## Determination of the biaxial strain in the (100) plane at which ZrHf3O8 (P-4m2) attains a specified effective electron mass

The aim is an effective electron mass of 0.994 mₑ (tolerance 0.005 mₑ) for ZrHf3O8 (P-4m2), to be reached by adjusting the biaxial strain in the (100) plane. All runs are carried out with VASP 6.6.1 at the PBEsol level. Calculations are available only at the settings -0.75, 0, +0.75 and +1.5 %.

The initial run is carried out at 0 % and gives 0.925 mₑ. This is too low. Since one run does not show which direction to take, a second run is made at +0.75 %, giving 0.959 mₑ. The last two runs, joined by a straight line, put the target at roughly +1.52 %. The run is made at +1.5 %, the nearest available setting, and gives 0.992 mₑ. The tolerance is met, and no further runs are needed. In all, three runs were made.